**Determination of the biaxial strain in the (0001) plane yielding a specified band gap for LiAlO2 (R-3m)**

For LiAlO2 (R-3m), the biaxial strain in the (0001) plane that brings the band gap to 6.54 eV within 0.04 eV was sought through calculations with PBE+D4 in CP2K 2026.2. Calculations can be performed only at the following settings: -0.75, 0, +0.75 and +1.5 %.

The calculation at 0 %, the first of the series, gave 6.40 eV. As the value was too low and the direction of change was not yet known, a second run was made at +0.75 %. It gave 6.19 eV. By a linear estimate, the target is reached at about -0.50 %. The run at the nearest setting, -0.75 %, yielded 6.62 eV. No setting was found to meet the target. Results for -0.75 % and 0 %, which are adjacent among the available settings, enclose 6.54 eV, yet both lie outside the tolerance. Linear interpolation places the target near -0.48 %. The closest result, 6.62 eV, was obtained for -0.75 %.